We're looking through 12 crystals of space group P6/mmm that contain oxygen for a density of 4.049 g/cm³, with a tolerance of 0.200 g/cm³. The density of each candidate is calculated with PBE in the unnamed code as we go.

Already known for each candidate is its mean atomic mass, shown below.

```
candidate  mean atomic mass (u)
Ta2Si2O                      87
La5O                        118
Ca2SnO3                      41
FeO2                         29
Si5O                         26
NaTa3O2                     100
Zn4BeO                       48
Zr3O2                        61
Ge2Te3O                      91
GdO4                         44
ZrPbO4                       60
Sr2NbO2                      60
```

We can lean on earlier results here. For crystals of space group P6/mmm that contain oxygen, a higher mean atomic mass mostly comes with a higher density. The first candidate is GdO4, and it gives 4.496 g/cm³. The value is too high. A crystal with a lower mean atomic mass is taken next, Ca2SnO3 (41 u), and gives 3.879 g/cm³. Here we have it: this crystal is the one we wanted.